This search goes through 11 crystals that contain gallium to find one with a minimum direct gap of 0.31 eV, within 0.06 eV. The minimum direct gap is calculated for one candidate at a time, using PBE+D3(BJ) in VASP. For each candidate, the volume per atom is already known from earlier calculations:

| candidate | volume per atom (Å³) |
|---|---|
| GaAgBr4 (C2/m) | 26.808 |
| Ga4Se3S (R3m) | 23.626 |
| GaBPN (R3m) | 11.748 |
| ScGaS3 (P3m1) | 20.936 |
| GaAlP2 (R3m) | 20.220 |
| AlGa7P8 (P-6m2) | 23.525 |
| Ga2In2TeSe3 (Pm) | 28.209 |
| GaP (zinc blende) | 20.180 |
| Ga5InSe6 (Cm) | 25.235 |
| GaAgCl4 (C2/m) | 23.002 |
| AlGa4In3S8 (P3m1) | 23.092 |

To choose among the candidates, we lean on earlier results for crystals that contain gallium. In those, a larger volume per atom mostly came with a smaller minimum direct gap.

Our first calculation is for AlGa4In3S8. The result is 1.23 eV.

The result is above the target, so we move to a larger volume per atom and try Ga2In2TeSe3, at 28.209 Å³. It gives 0.27 eV.

So this crystal matches within the tolerance, and the search stops here.